To determine the pressure at which SiS2 (I-42d) attains a lattice parameter c of 8.7159 Å, within 0.0100 Å, a series of HSE06 calculations was carried out in VASP. Calculations are available only at 0, 1.5, 3 and 6 GPa, so the search is confined to these settings.

The search begins at 6 GPa, where the value is 8.8657 Å.
With the first run placed at one end of the range of settings and its result too high, the remaining candidates all lay on one side, and the following run, at 1.5 GPa, gave 8.6725 Å.
A linear estimate based on the two most recent runs places the target near 2.5 GPa, so the next calculation is made at 3 GPa, the closest available setting. It yields 8.7127 Å.
This lies within the tolerance, and the search ended there.